The task is to find, among 8 crystals of space group Pmm2 that contain platinum, one with a maximum atomic spin moment of 1.8 μB, within 0.1 μB. Candidates are calculated one by one with LDA in SIESTA. The geometries used here were relaxed with PBEsol first. Below are the candidates with their density of states near the Fermi level, taken from earlier calculations.

| candidate | DOS within 0.2 eV of the Fermi level (states/eV per atom) |
|---|---|
| Mn2Ni4PdPt | 1.14 |
| Fe2Ni2PdPt3 | 0.96 |
| CoNi6Pt | 1.51 |
| MnNi2Pt | 1.26 |
| FeNi6Pt | 1.26 |
| MnNi6Pt | 1.48 |
| Mn2CoNi4Pt | 1.27 |
| Mn2FeNi4Pt | 1.27 |

Earlier results for crystals of space group Pmm2 that contain platinum show that a higher density of states near the Fermi level mostly goes with a smaller maximum atomic spin moment. This guides the choice among these candidates. For the first candidate, Fe2Ni2PdPt3, the maximum atomic spin moment is 3.1 μB. Since the result is too high, the next choice is MnNi6Pt, with a higher density of states near the Fermi level of 1.48 states/eV per atom. The calculation gives 3.2 μB. MnNi6Pt does not follow the rule of thumb. Its result lies further from the target. The density of states near the Fermi level is clearly not the only factor, and the search goes on. Since the result is too high, the next choice is CoNi6Pt, with a higher density of states near the Fermi level of 1.51 states/eV per atom. The calculation gives 1.8 μB. Its result meets the target of 1.8 μB. This crystal is the answer.